### Finding the biaxial strain in its plane that gives Bi2Se3 (single layer) a chosen band gap

Task: find the biaxial strain in its plane that brings the band gap of Bi2Se3 (single layer) to 0.733 eV. The result may deviate by 0.010 eV. We compute with PBE in CP2K. Only the following settings can be computed: 0, +1, +2 and +3 %.

The search begins at 0 %. This gives 0.820 eV. An extreme setting was tried first. The value there is too high. Only one direction is left open. Setting +2 % is run next. It yields 0.640 eV.

Draw a straight line through the last two points. It meets the target near +1.0 %. At +1 %, the closest setting, we get 0.728 eV. The result is close enough to 0.733 eV. No further run is needed.